**Tuning the lattice parameter a of MgZnPI (P3m1) through the pressure**

This search seeks the pressure for which the lattice parameter a of MgZnPI (P3m1) equals 4.2128 Å within 0.0090 Å. All runs are PBE+D3 calculations in SIESTA 5.4.2. Only the settings 0, 2, 4 and 8 GPa are available for calculation.

Starting at 0 GPa, the result is 4.2917 Å. The last result was too high. The relevant physical fact is that pressure usually shortens the lattice parameters. Accordingly, 2 GPa was chosen next. This run gave 4.2337 Å.

A larger step in the same direction is needed. The run at 4 GPa gives 4.1872 Å. The results for 2 GPa and 4 GPa lie on either side of the target of 4.2128 Å. These two settings are neighbours in the available set. Both results miss the tolerance. The nearer one belongs to 2 GPa and equals 4.2337 Å. The target would be reached at about 2.9 GPa on a straight line between them.